We search 11 crystals of four elements for a formation energy of −2.19 eV/atom, allowing 0.10 eV/atom. The formation energy of each candidate is computed separately with PBEsol in GPAW. For every candidate, the mean atomic mass is known beforehand and given below.

| candidate | structure | mean atomic mass (u) |
|---|---|---|
| MgAlNO | Pmc2_1 | 20.3 |
| GeSnSb4S8 | Cm | 66.8 |
| MnAlCuSn | P4mm | 66.0 |
| LuYSc2O6 | R3 | 45.0 |
| Na4In2SbAs | P4/mmm | 64.8 |
| SrLa2Sn3O9 | P-3m1 | 57.7 |
| HfNb2CN2 | P-3m1 | 67.4 |
| HfGeSn2O8 | Immm | 51.4 |
| In3AuP2Te2 | P-4m2 | 107.3 |
| SrSc2ZrO6 | P4/mmm | 36.5 |
| LuZnInNi | F-43m | 103.5 |

Candidates are chosen using a trend seen in earlier results for crystals of four elements. Those with a higher mean atomic mass mostly show a higher formation energy.

The calculation for HfNb2CN2, the first candidate, yields a formation energy of −1.27 eV/atom. Too high. The next choice is HfGeSn2O8, whose mean atomic mass of 51.4 u is lower, and its result is −2.15 eV/atom. With this, the crystal that was looked for is found.